The question addressed here is at which thickness of a film with (010) faces the mean nearest-neighbour distance of FeP2 (Pnnm) reaches 2.2099 Å, within 0.0008 Å, and calculations with UPET at the PET-OMat-S level are used to answer it. Because runs can be performed only at 8.5, 11.3, 14.1 and 16.9 Å, the discussion that follows is confined to these settings.

The first run, at 16.9 Å, gives 2.2270 Å. A value that is too high at the very end of the range leaves only the settings on one side to be tried, and the search accordingly moved to 11.3 Å, where the result was 2.2198 Å.

The last step did not go far enough, so the search advances to 8.5 Å, obtaining 2.2101 Å. The result is therefore close enough to the target, and the search concluded after three runs.